## Search over pressure for a wanted lattice parameter b of TiMoTe2Se2 (Pm)

What pressure brings the lattice parameter b of TiMoTe2Se2 (Pm) to 3.429 Å, within 0.001 Å? This was settled by calculations with PBE+D3(BJ), using VASP 6.6.1. The settings at which runs are possible are limited to 0, 0.5, 1 and 1.5 GPa.

The search was started at 0 GPa, where 3.456 Å was obtained. Because the result so far was too high and pressure usually shortens the lattice parameters, 1 GPa was chosen next. It gave 3.438 Å. A linear estimate from the last two runs puts the target at about 1.50 GPa, so the nearest setting available, 1.5 GPa, was used next. It gave 3.429 Å. With this result the target of 3.429 Å is reached within the tolerance, and the search was ended after three runs.